# Finding the biaxial strain in the (0001) plane that gives SiO2 (P6_222) a chosen strain normal to the plane

This example asks at which biaxial strain in the (0001) plane the strain normal to the plane of SiO2 (P6_222) equals -0.55 %, to within 0.10 %. We answer it by calculations in VASP 6.6.1 with PBEsol. Calculations are available only at the following settings: -1, -0.5, +0.5 and +1 %.

At -0.5 %, the first calculation gives 0.60 %. The value so far is too high. Since a crystal that is stretched in a plane usually gets thinner across it, the next setting should lie on the side this indicates, so we try +0.5 %. It gives -0.60 %. The result lies within the tolerance, so no further runs are needed.